## Search among crystals that contain cobalt for a target maximum zone-centre phonon frequency without LO shift

Which of 9 crystals that contain cobalt has a maximum zone-centre phonon frequency without LO shift of 542 cm⁻¹, within 10 cm⁻¹? The maximum zone-centre phonon frequency without LO shift is calculated with PBEsol in the unnamed code, one candidate at a time.

Earlier calculations give the mean nearest-neighbour distance for each candidate, as listed below.

| candidate | structure | mean nearest-neighbour distance (Å) |
|---|---|---|
| LiGaCo2O4 | C2/m | 1.9307 |
| InCo4Sn2Sb | I4/mmm | 2.5174 |
| Co4SiGe3 | R3 | 2.3303 |
| CoSe | NiAs type | 2.4137 |
| CoPtO2 | R-3m | 1.9125 |
| Ti2Co | antifluorite | 2.4777 |
| CoCu2Mo | P4mm | 2.4851 |
| Nb3Co2Cu | P4/mmm | 2.6454 |
| Co3Ir2Si10 | R-3m | 2.3222 |

Earlier results for crystals that contain cobalt show that those with a larger mean nearest-neighbour distance mostly have a lower maximum zone-centre phonon frequency without LO shift, and this guides the choice.

The first candidate is Nb3Co2Cu, with a maximum zone-centre phonon frequency without LO shift of 240 cm⁻¹.

Since the result is too low, Co3Ir2Si10 is chosen for its smaller mean nearest-neighbour distance (2.3222 Å). It gives 375 cm⁻¹.

From a linear estimate through the last two results, the target lies near a mean nearest-neighbour distance of 1.9224 Å. The closest remaining candidate is LiGaCo2O4, at 1.9307 Å, giving 543 cm⁻¹.

This is within the tolerance of the target, so this crystal is the one sought.